Biaxial strain in the (001) plane as a handle on the mean nearest-neighbour distance of K2Ag2TeSe (P4mm)

Let's find, for K2Ag2TeSe (P4mm), the biaxial strain in the (001) plane at which the mean nearest-neighbour distance is 3.0049 Å, allowing 0.0004 Å either way. The calculations are done with PBEsol in GPAW. Here the choice is fixed in advance: a run is possible at -1, 0, +1 and +2 % and at no other setting.

At 0 %, the first calculation comes out at 2.9978 Å. So far the result is too low. We know that stretching a crystal usually moves its atoms apart. That points us to +2 %, which comes out at 3.0048 Å. Close enough to 3.0049 Å, and the search ends after two runs.